# Step by step: choosing the biaxial strain in the (0001) plane for a wanted strain normal to the plane in BiSbTeSe2 (R3m)

In this example we wanted to know at which biaxial strain in the (0001) plane the strain normal to the plane of BiSbTeSe2 (R3m) reached 0.926 %, within 0.200 %. We answered this with r2SCAN+D3(BJ) calculations in VASP 6.6.1. We could only run calculations at -1.5, -0.75, +0.75 and +1.5 %, so we limited the search to these settings.

The first run, at +1.5 %, gave -1.664 %. We were too low at this stage. Since a crystal that is stretched in a plane usually gets thinner across it, we moved to +0.75 %, on the side that should correct this. That run gave -0.809 %.

We drew a straight line through the last two results. It crossed the target at about -0.77 %, so we ran the nearest available setting, -0.75 %, and got 0.873 %. That result fell within the tolerance of the target, and we ended the search after three runs.

The following table summarizes each run described above, from the first to the last.

| strain (%) | normal strain (%) |
|---|---|
| 1.5 | -1.664 |
| 0.75 | -0.809 |
| -0.75 | 0.873 |